### Determination of the biaxial strain in the (0001) plane at which Ce2SnPbO6 (R3) attains a prescribed band gap

For Ce2SnPbO6 (R3), the biaxial strain in the (0001) plane is sought at which the band gap equals 1.46 eV within a tolerance of 0.01 eV. The calculations are done with PBE in CP2K 2026.2. Prior to the calculations, each crystal structure had been relaxed with PBEsol. The settings for which runs can be made are limited to 0, +1, +2 and +3 %. Values between or beyond these cannot be calculated.

The search begins at 0 %, where the result is 1.41 eV. The first run, at the extreme setting, gave a value that was too low, which leaves only one direction open. The run at +2 % comes next and yields 1.46 eV. The result agrees with the target of 1.46 eV within the tolerance, so the search is complete after two runs.